### Matching a set maximum gap near the Fermi level within point defects in crystals that contain selenium

Question: which of 10 point defects in crystals that contain selenium has a maximum gap near the Fermi level of 0.313 eV, within 0.030 eV? We calculate the maximum gap near the Fermi level with PBEsol in VASP 6.6.1, one candidate at a time. Earlier calculations give the distance to the site's neighbours for each candidate, as follows.

```
candidate    crystal structure                            defect  mean distance to neighbours (Å)
Li2H2SeO5                 P2_1                             10% N                           1.7378
Pb2TeSe                   R-3m        Tl-doped, cell of 28 atoms                           3.1646
BiSb3Te2Se4                  –  I-doped, sheet, cell of 20 atoms                           3.1930
HfSn2SeS5                    –                    6.67% P, sheet                           2.5555
Mg8TeSeS6                   Cm                          12.5% Al                           2.3618
TaCu3Se3S                  R3m        Sn-doped, cell of 32 atoms                           2.5410
SrPb3Se2S2                R-3m        Ag-doped, cell of 32 atoms                           2.9239
BeCd3SeS3                  R3m        Cl-doped, cell of 32 atoms                           2.1957
CdCu2SiSe4                 I-4        Bi-doped, cell of 32 atoms                           2.8192
CdSe               zinc blende        Cl-doped, cell of 32 atoms                           2.7864
```

Among point defects in crystals that contain selenium, a larger distance to the site's neighbours has mostly gone with a smaller maximum gap near the Fermi level in earlier results, so the search uses that.

1. Cl-doped BeCd3SeS3 first. Its maximum gap near the Fermi level is 1.252 eV.
2. The result is above the target, so we move to a larger distance to the site's neighbours. Ag-doped SrPb3Se2S2 has 2.9239 Å and gives 0.621 eV.
3. Since that is too high, we pick a crystal with a larger distance to the site's neighbours, namely Tl-doped Pb2TeSe at 3.1646 Å. It gives 0.332 eV.

This crystal meets the condition, and the search ends here.